### Target density among crystals that contain gallium

Using PBEsol in VASP, we look through 13 crystals that contain gallium one by one for a density of 5.07 g/cm³, within 0.20 g/cm³. For every candidate, the mean atomic mass is known in advance and is listed below.

```
candidate,mean atomic mass (u)
NbGa2Ru (I-4m2),83
GaAuSiSe4 (I-4),87
Y2GaAg (P4/mmm),89
AlGaBiP (Pmm2),84
Y3Sc4GaN8 (Pmmm),39
AlGa2BN4 (Pm),29
Ta3Ga2 (P4/mbm),136
Sc5GaN6 (Amm2),32
LiGaS2 (Pna2_1),35
Ga3InAs2P2 (Cm),67
LuGaAsP (Pmm2),88
AlGa2InAsP3 (Pm),56
Al2Ga3Bi2As3 (R3m),91
```

Earlier results for crystals that contain gallium show that those with a higher mean atomic mass mostly have a higher density, which guides the choice.

We start with AlGaBiP, which gives 5.49 g/cm³. Since the value is too high, a crystal with a lower mean atomic mass comes next. That is NbGa2Ru, at 83 u, and it yields 9.30 g/cm³. Contrary to the rule of thumb, NbGa2Ru takes us further from the target. The mean atomic mass evidently does not decide everything, and we carry on. Since the value is too high, a crystal with a lower mean atomic mass comes next. That is LiGaS2, at 35 u, and it yields 2.96 g/cm³. The last two results, taken on a straight line, reach the target at a mean atomic mass of approximately 51 u. The candidate closest to this value is AlGa2InAsP3 (56 u), for which the result is 4.22 g/cm³. The linear estimate from the last two results is a mean atomic mass of about 70 u. The closest remaining candidate is Ga3InAs2P2, at 67 u, which gives 4.92 g/cm³. With 4.92 g/cm³, Ga3InAs2P2 meets the target of 5.07 g/cm³, after five runs in total.